Using UPET at the PET-OMat-S level, I search 12 crystals with the spinel structure for a mean nearest-neighbour distance of 2.4384 Å, with a tolerance of 0.0300 Å, calculating one candidate at a time. Each candidate's mean atomic mass is known in advance, as listed in the following table.

| candidate | mean atomic mass (u) |
|---|---|
| ZnCr2Te4 | 97.1 |
| ZnCo2Te4 | 99.1 |
| Fe2SiO4 | 29.1 |
| In2CuO4 | 51.0 |
| ZnCr2Se4 | 69.3 |
| Li2WO4 | 37.4 |
| CdAl2O4 | 32.9 |
| Cr2HgS4 | 61.8 |
| Ga2CdS4 | 54.3 |
| Sc2ZnSe4 | 67.3 |
| CaAl2S4 | 31.8 |
| ZnCr2S4 | 42.5 |

I guide the selection by a trend seen in earlier results for crystals with the spinel structure: a higher mean atomic mass mostly comes with a larger mean nearest-neighbour distance.

Sc2ZnSe4 is calculated first and gives 2.5585 Å.

With the result above the target, I move to Cr2HgS4, whose mean atomic mass of 61.8 u is lower. The calculation gives 2.4388 Å.

This crystal is the one sought, as its value is close enough to 2.4384 Å to meet the tolerance.